### Screening crystals that contain cobalt for a crystal with a given density

We search among 11 crystals that contain cobalt for a crystal with a density of 8.64 g/cm³, within 0.50 g/cm³. We calculate the density for one candidate at a time with PBEsol in the unnamed plane-wave code.

The table below lists the mean atomic mass, which we know in advance for all candidates.

```
candidate      structure  mean atomic mass (u)
CoRuSi4           P4/mmm                    45
TaCoIr              Imma                   144
Ta4Co6CuRu            Cm                   104
CoRhIr2             C2/m                   137
CoSbO3              P4mm                    46
FeCoNi4Pt3            Cm                   104
Fe5CoNi2            Cmm2                    57
Al4CoNi           P4/mmm                    38
Li2Mg4CoAu          R-3m                    46
Al3CoCuPt           P4mm                    66
MnFe4Co6Ni4Pd       Fmmm                    61
```

Earlier results for crystals that contain cobalt show that those with a higher mean atomic mass mostly have a higher density, and this guides the choice of candidates.

We start with Li2Mg4CoAu and obtain a density of 4.66 g/cm³. A higher mean atomic mass should raise the result, so we calculate Al3CoCuPt, with 66 u, and find 8.60 g/cm³. This crystal is therefore the one we look for, and the search ends.